Screening films that contain silicon by work function

We calculate the work function of 12 films that contain silicon with PBEsol in GPAW 26.7.0, one candidate at a time, until one comes within 0.08 eV of 2.20 eV. Each candidate's mean nearest-neighbour distance is known from previous calculations and is listed below.

```
candidate       crystal structure                    film  mean nearest-neighbour distance (Å)
HfSi2(001)                   Cmcm                   5.5 Å                               2.5294
TiTa2Si6(001)                C222                  13.1 Å                               2.5626
CoNiSiGe(110)                Pmm2                   8.9 Å                               2.3224
NbWSi2Ge2(010)                 Cm                   9.8 Å                               2.6010
CoSi2(110)                      –  9 Å, Si at the surface                               2.2924
Ti3Si2C(100)                    –  10 Å, C at the surface                               2.2309
BaSi(001)                    Cmcm                   4.1 Å                               2.8144
TaSiGe(0001)                    –  9 Å, Si at the surface                               2.5799
Si5C(100)                    Imm2                   5.3 Å                               2.0255
TaSi2(0001)                P6_222                   6.6 Å                               2.5910
VMo2Si5Ge(010)                 Cm                   6.8 Å                               2.5412
TiIrSi2(010)               P2_1/m                   4.0 Å                               2.4897
```

In earlier results for films that contain silicon, the work function was mostly smaller where the mean nearest-neighbour distance was larger. We use that to pick the next candidate.

We start with CoNiSiGe(110), which gives 4.86 eV.

Above target. Going to a larger mean nearest-neighbour distance, we calculate BaSi(001) (2.8144 Å) and get 2.24 eV.

That matches 2.20 eV within the tolerance, so this crystal is the one, found after two runs.